I looked for the biaxial strain in the (010) plane at which CaMgH4 (P2_1/m) has a minimum direct gap of 4.18 eV, within 0.01 eV. The runs used HSE06@PBE in GPAW 26.7.0. The structures were relaxed first, with PBE. These calculations used them as they were. We can only run it at -2.25, -1.5, -0.75 and 0 %.

First I tried −0.75 %. The result was 4.24 eV. That is too high. One run doesn't tell which way to go, so I ran a second one at −1.5 %. It gave 4.21 eV. A linear estimate from the last two runs puts the target near −2.25 %. I used −2.25 %, the closest setting available. The result was 4.18 eV. This lies within the tolerance of the target. The search took three runs.